### Screening crystals that contain indium for a target bulk modulus

Sought is the one among 11 crystals that contain indium whose bulk modulus equals 61.97 GPa within 1.00 GPa. Each candidate is calculated in turn with PBE+D4 using CP2K 2026.2.

Known values of mean nearest-neighbour distance, from earlier calculations, are collected in the table below for all candidates.

| candidate | mean nearest-neighbour distance (Å) |
|---|---|
| In3SbAsP (Cm) | 2.62 |
| In3AsP2 (I-4m2) | 2.58 |
| In2SeS (P-6m2) | 2.60 |
| In2AsP (R3m) | 2.58 |
| InBi (Pmmn) | 3.11 |
| InP (zinc blende) | 2.56 |
| InN (zinc blende) | 2.18 |
| GaInSb2 (P3m1) | 2.72 |
| AlIn2AsP2 (P3m1) | 2.50 |
| AlIn2Sb2N (P3m1) | 2.39 |
| BaInIO2 (Cmcm) | 2.49 |

Among crystals that contain indium, a larger mean nearest-neighbour distance has mostly gone with a lower bulk modulus in earlier results, and the search uses this as a guide.

1. First comes InBi, whose bulk modulus comes out as 48.26 GPa.
2. For In3SbAsP, chosen for its smaller mean nearest-neighbour distance of 2.62 Å after a result that was too low, the calculation gives 52.34 GPa.
3. Too low. Moving to a smaller mean nearest-neighbour distance, the next choice is InP (2.56 Å), which yields 65.47 GPa.
4. Since the result is too high, the next candidate has a larger mean nearest-neighbour distance. In2SeS, with 2.60 Å, gives 30.96 GPa.
5. This is too low, so a crystal with a smaller mean nearest-neighbour distance comes next: In3AsP2, whose mean nearest-neighbour distance is 2.58 Å. It gives 61.42 GPa.

This is the crystal that was looked for, and the search ends here.